## A target maximum zone-centre phonon frequency without LO shift among crystals that contain germanium

Of 11 crystals that contain germanium, one is sought whose maximum zone-centre phonon frequency without LO shift is 1130 cm⁻¹, within 30 cm⁻¹. Runs use MACE-MPA-0 in MACE, one candidate after another. The table lists the mean nearest-neighbour distance for each candidate, taken from earlier calculations.

| candidate | structure | mean nearest-neighbour distance (Å) |
|---|---|---|
| CaSi2Ge2 | P-3m1 | 2.60 |
| Au2HgGeS4 | I-42m | 2.38 |
| YInSiGeO7 | P1 | 1.79 |
| MgGePN | P3m1 | 2.04 |
| ZrTa2GeO8 | P-4m2 | 2.07 |
| ZrSi2GeO8 | P3m1 | 1.67 |
| CdAu2Pt2Ge | P-6m2 | 2.73 |
| Na2GeSnO4 | P-6m2 | 2.14 |
| W3SiGe5 | Fmm2 | 2.65 |
| NiPd2RuGe4 | Pm | 2.47 |
| Pt6Si2Ge | P31m | 2.45 |

Earlier results suggest a rule for crystals that contain germanium. Those with a larger mean nearest-neighbour distance mostly show a lower maximum zone-centre phonon frequency without LO shift, and the next candidate is picked accordingly.

1. The first candidate is CaSi2Ge2, with a maximum zone-centre phonon frequency without LO shift of 258 cm⁻¹.
2. Too low. The next candidate should have a smaller mean nearest-neighbour distance, so ZrSi2GeO8 (1.67 Å) is tried. It gives 1128 cm⁻¹.

That result meets the target of 1130 cm⁻¹, and the search stops after two runs.